The biaxial strain in the (0001) plane is sought at which AlGa5N6 (P31m) has a mean nearest-neighbour distance of 1.9366 Å (tolerance 0.0010 Å). Runs are done with PBEsol in VASP. Only 0, +1.5, +3 and +4.5 % are available as settings for the runs.

Starting at +4.5 %, the result is 1.9500 Å.

Status: the value is too high. It is known that stretching a crystal usually moves its atoms apart. Setting +3 % lies on the side this indicates, and its result is 1.9438 Å.

A straight line through the two latest points meets the target near +1.3 %, so +1.5 % is chosen. Result: 1.9364 Å.

This is within tolerance of the target, and the search ends.